Which of 10 sulfur-doped crystals has a change in volume per atom of 3.230 %, within 0.200 %? To answer this, the change in volume per atom is computed with PBE, using Quantum ESPRESSO 7.5, for one candidate at a time.

From earlier calculations, the distance to the site's neighbours is known for every candidate. The values are shown below.

```
candidate	crystal structure	defect	mean distance to neighbours (Å)
Ca2NCl	P-3m1	S-doped, cell of 36 atoms	2.6892
Li2CN2	I4/mmm	S-doped, cell of 45 atoms	1.6282
HgCdSe2	P3m1	S-doped, cell of 36 atoms	2.6031
GaP	zinc blende	S-doped, cell of 32 atoms	2.4781
Si3Ge3N8	Pm	S-doped, cell of 28 atoms	2.1873
Sc3AlN4	Pm-3m	S-doped, cell of 32 atoms	2.3783
SrMg2N2	P-3m1	S-doped, cell of 30 atoms	2.5103
HfN	rock salt	S-doped, cell of 32 atoms	2.4672
GaN	wurtzite	S-doped, cell of 36 atoms	2.3017
Cd4Te3Se	P3m1	S-doped, cell of 32 atoms	2.6294
```

For sulfur-doped crystals, earlier results show a general trend: where the distance to the site's neighbours is larger, the change in volume per atom is mostly smaller. This trend guides the choice.

The first calculation is made for S-doped HgCdSe2 and yields −0.729 %. The result lies below the target, so the search turns to S-doped Si3Ge3N8, whose distance to the site's neighbours of 2.1873 Å is smaller. Its calculated value is 6.134 %. Drawing a straight line through the two most recent results points to a distance to the site's neighbours near 2.3632 Å. Among the crystals left, S-doped Sc3AlN4, at 2.3783 Å, is nearest, and its result is 3.489 %. A straight line fitted to the previous two results reaches the target at a distance to the site's neighbours of about 2.3970 Å. Of those not yet calculated, S-doped HfN (2.4672 Å) comes nearest and yields 3.104 %. That result is within the tolerance, so this is the crystal that was sought.